Using Tersoff in LAMMPS 22 Jul 2025, we calculate the mean nearest-neighbour distance of GaAs (zinc blende) at several values of the biaxial strain in the (001) plane until it reaches 2.454 Å, within 0.002 Å. Here the available settings are -1.5, -0.75, 0, +0.75 and +1.5 %, and results exist for no others.

The first run, at 0 %, gives 2.448 Å.

As the value we have is too low, we use the fact that stretching a crystal usually moves its atoms apart to decide where to go next. This points to +0.75 %, for which the calculation gives 2.455 Å.

The result agrees with 2.454 Å to within the tolerance, and no further runs are needed.